The search covers 10 crystals of space group Pmm2 that contain selenium for a formation energy of -0.285 eV/atom ± 0.020 eV/atom. Each candidate is calculated separately with PBE+D3(BJ) in GPAW 26.7.0.

The table lists the volume per atom of every candidate, taken from earlier calculations.

| candidate | volume per atom (Å³) |
|---|---|
| Mo3SnSe4S4 | 19.887 |
| AlAuTeSe | 23.761 |
| CdPbTeSe | 36.961 |
| Hf2WMoSe8 | 21.650 |
| NbSnSe2S2 | 21.938 |
| WMo3Se8 | 19.711 |
| NbMo3Se8 | 19.901 |
| NbWSe2S2 | 19.163 |
| ZnCdTeSe | 28.108 |
| NbWMo2Se8 | 19.974 |

For crystals of space group Pmm2 that contain selenium, earlier results link a larger volume per atom to a higher formation energy in most cases. This trend guides which candidate comes next.

Candidate one, NbWSe2S2, yields -0.880 eV/atom. The value is too low. CdPbTeSe, whose volume per atom is larger at 36.961 Å³, gives -0.280 eV/atom. The target is met within the tolerance, and this crystal ends the search.